For MgSnO3 (R-3), the question is which thickness of a film with (0001) faces brings the electron affinity to 2.63 eV, within 0.04 eV. This is answered by calculations with PBE in VASP 6.6.1. Runs are limited to 4.8, 9.5, 14.3 and 19 Å, and no intermediate settings are available.

A first calculation is made at 14.3 Å and gives 3.36 eV.

Because this is above the target and one run cannot show the trend, a second run at 9.5 Å is needed. It yields 3.22 eV.

Moving further in the same direction, to 4.8 Å, is the next step, since the last one was right but insufficient. It gives 2.61 eV.

The deviation from the target is now within the tolerance. In all, three runs were made.

The following table collects all of these runs in the sequence in which they were performed.

| thickness (Å) | electron affinity (eV) |
|---|---|
| 14.3 | 3.36 |
| 9.5 | 3.22 |
| 4.8 | 2.61 |